## Ni3Si (Cu3Au type): matching a target volume per atom through the biaxial strain in the (111) plane

In this example we wanted to know at which biaxial strain in the (111) plane the volume per atom of Ni3Si (Cu3Au type) reached 11.082 Å³, within 0.030 Å³. We answered this with PET-OMat-S calculations in UPET 0.3.1. We restricted ourselves to 0, +1.2, +2.4 and +3.6 %, because no calculations could be carried out at any other setting.

Our first run was at 0 %. It gave 10.717 Å³.

We were too low at this stage. Since stretching a crystal usually gives it more volume, we moved to +2.4 %, on the side that should correct this. That run gave 11.062 Å³.

That was close enough, and the search ended here.